The question here is which thickness of a film with (110) faces brings the ionisation energy of GaSb (zinc blende) to 4.481 eV, with a tolerance of 0.007 eV. The runs were done with PBEsol in VASP. Runs are possible only at the following settings: 4.3, 8.6, 13 and 17.3 Å.

The search begins with a run at 8.6 Å, which gives 4.534 eV. The value is above the target. Since one run gives no direction, we try 4.3 Å next, which gives 4.823 eV. The last step went the wrong way, so we turn to 13 Å, on the other side. It gives 4.483 eV. The result lies within the tolerance, and the search is done after three runs.

All of the runs mentioned so far are collected below in the order they were made.

```
thickness (Å)	ionisation energy (eV)
8.6	4.534
4.3	4.823
13	4.483
```